The aim is to find the biaxial strain in the (0001) plane that brings the volume per atom of TiSiC2 (P6_3mc) to 11.406 Å³, with a tolerance of 0.020 Å³. Runs were done with PBE in Quantum ESPRESSO. Only a fixed set of settings can be used for the runs, namely -3, -2, -1 and 0 %.

The initial run was done at -1 % and yields 11.678 Å³.

The value so far is too high. Since stretching a crystal usually gives it more volume, the next run uses -3 %, which gives 11.395 Å³.

The result is close enough to the target of 11.406 Å³, and two runs were needed in total.

An interpolation between the calculated points places exactly 11.406 Å³ at roughly -2.92 %.